Here the task was to find, among 10 crystals of two elements, a crystal with a maximum zone-centre phonon frequency without LO shift of 397.22 cm⁻¹ (tolerance 20.00 cm⁻¹). We worked through them one by one with revPBE calculations in the unnamed code. For every candidate the mean atomic mass was on hand from the start, listed in the table below.

| candidate | structure | mean atomic mass (u) |
|---|---|---|
| NiRu | P4/mmm | 79.9 |
| MoP | WC type | 63.5 |
| CaSe | rock salt | 59.5 |
| HfO2 | P4_2/nmc | 70.2 |
| HfO2 | Pbca | 70.2 |
| Si3Sn | P-4m2 | 50.7 |
| MgTe | NiAs type | 76.0 |
| Ta2O5 | Cmmm | 63.1 |
| TaAu7 | Im-3m | 195.0 |
| TiO2 | P4_2/mnm | 26.6 |

We relied on a trend from earlier results for crystals of two elements: a higher mean atomic mass mostly came with a lower maximum zone-centre phonon frequency without LO shift.

We started with TiO2, which gave 755.34 cm⁻¹.

With the result above the target, we chose NiRu, which had a higher mean atomic mass at 79.9 u, and got 220.84 cm⁻¹.

Going by a straight line through the two latest results, we wanted a mean atomic mass near 62.3 u. That pointed to Ta2O5, with 63.1 u, which gave 812.55 cm⁻¹.

The linear estimate from the last two results gave a mean atomic mass of about 74.9 u for the target. Nearest among the rest was MgTe, at 76.0 u, with a result of 292.70 cm⁻¹.

That was too low, so the next crystal had a lower mean atomic mass. It was MoP, with 63.5 u, and it gave 394.42 cm⁻¹.

That matched 397.22 cm⁻¹, which made this the crystal we had been after.